At which biaxial strain in the (001) plane does the maximum atomic spin moment of Hf2VN3 (P2/m) reach 1.08 μB, within 0.02 μB? I answered this with PBEsol calculations in VASP. I have -2.4, -1.2, 0, +1.2 and +2.4 % to choose from when setting up runs, and nothing in between.

Starting at 0 %, I get 1.22 μB.
That is too high, and one run does not show which way to go, so I tried -1.2 %. It gives 1.08 μB.
That is close enough to 1.08 μB, so I ended the search here.